**Dependence of the band gap of MgGeO3 (Cmcm) on biaxial strain in the (100) plane**

Calculations with vdW-DF2 in SIESTA serve to find the biaxial strain in the (100) plane that brings the band gap of MgGeO3 (Cmcm) to 2.83 eV, to within 0.01 eV. The crystal structures had been relaxed beforehand with r2SCAN. Calculations are available only at -1, -0.5, 0, +0.5 and +1 %, so the answer must be chosen from these settings.

The search begins at 0 % with a value of 2.77 eV.

With the value below the target and no slope available from one run, a second run is made at +1 %, giving 2.65 eV.

A straight line through the two latest results gives about -0.50 % for the target. The nearest available setting, -0.5 %, yields 2.83 eV.

With this result inside the tolerance, the search stops.